We want the maximum zone-centre phonon frequency without LO shift of MgO2 (Pa-3) to come to 1082 cm⁻¹, within 2 cm⁻¹, by changing the biaxial strain in the (001) plane. Calculations with HISS in the unnamed plane-wave code show when it does. Keep in mind that runs can be done at -4.5, -3, -1.5 and 0 % and nowhere in between.

At 0 %, the first result is 1050 cm⁻¹.

The first result, taken at an end of the range, was too low. That leaves settings on one side only, so we go on with −1.5 %, which yields 1061 cm⁻¹.

A linear estimate from the last two runs points to about −4.4 %, so we run at −4.5 %, the closest setting, and get 1082 cm⁻¹.

That is close enough to 1082 cm⁻¹, so we stop.